The question addressed here is what pressure gives Ag5I2F3 (Immm) a lattice parameter c of 17.54 Å, allowing a deviation of 0.03 Å. It is answered by calculations with PBE+D3(BJ) in GPAW. The available settings are limited to 0, 1.5, 3 and 4.5 GPa.

The first run, at 0 GPa, gives 17.93 Å. The result up to this point is too high. Given that pressure usually shortens the lattice parameters, the setting 3 GPa is taken next, and it gives 17.53 Å. As this lies within the tolerance around the target value, 17.54 Å, the search stops here after two runs. By interpolation between the calculated points, the value 17.54 Å corresponds to approximately 2.93 GPa.